# Finding the pressure at which Zr3N4 (I-43d) reaches a target volume per atom

Calculations with PBEsol in the unnamed plane-wave code are used to find the pressure at which the volume per atom of Zr3N4 (I-43d) equals 10.85 Å³ within 0.02 Å³. Only the settings -2, 0, 1.5 and 7.5 GPa are available for calculation, and no values in between can be run.

The first run, at 0 GPa, gives 10.75 Å³. It is known that pressure lowers the volume per atom. Because the current value is too low, the next run used -2 GPa and obtained 10.85 Å³. This is within the tolerance. The search is complete after two runs.